The question is which of 13 crystals of space group P3m1 has a lattice parameter a of 3.86 Å, within 0.03 Å. The lattice parameter a is calculated with PBE+D3 in GPAW 26.7.0, one candidate at a time. Known values of mean atomic mass for the candidates are as follows.

| candidate | mean atomic mass (u) |
|---|---|
| Zn2CdHgS4 | 71.50 |
| Al2SbAs | 62.66 |
| MgZnSbI | 84.59 |
| MgZnPI | 61.89 |
| In3SbP2 | 88.03 |
| ZnPbTe2 | 131.94 |
| SrCeO3 | 55.15 |
| Ga2SeS | 62.62 |
| AlGaTe2 | 87.98 |
| GaInSeS | 73.89 |
| AlIn2As3 | 80.23 |
| ZnGeAsN | 56.73 |
| InAgAu3 | 162.72 |

Within crystals of space group P3m1, those with a higher mean atomic mass have mostly shown a larger lattice parameter a in earlier results, and the selection follows this rule.

1. First, Ga2SeS is calculated, giving a lattice parameter a of 3.72 Å.
2. The value is too low, which points to a higher mean atomic mass. The next candidate, GaInSeS at 73.89 u, gives 3.84 Å.

This crystal is the one sought, which ends the search after two runs.